# What strain along [0001] under uniaxial stress brings CrSi2 (P6_222) to the wanted uniaxial stress

We look for the strain along [0001] under uniaxial stress that brings the uniaxial stress of CrSi2 (P6_222) to 3.9 GPa, allowing a deviation of 0.4 GPa. Each run uses PBEsol in VASP. Only the settings -1, -0.5, +0.5 and +1 % are available for the runs, so the answer has to be one of these.

The first run, at -0.5 %, gives -2.0 GPa. It is known that more stretching needs more tensile stress. Since the value so far is too low, this points the search toward +0.5 %, and that setting gives 1.9 GPa. The linear estimate from the last two runs is about +1.01 %. The closest setting we can use is +1 %, and there the result is 3.7 GPa. The search is therefore complete after three runs, with the result within the tolerance.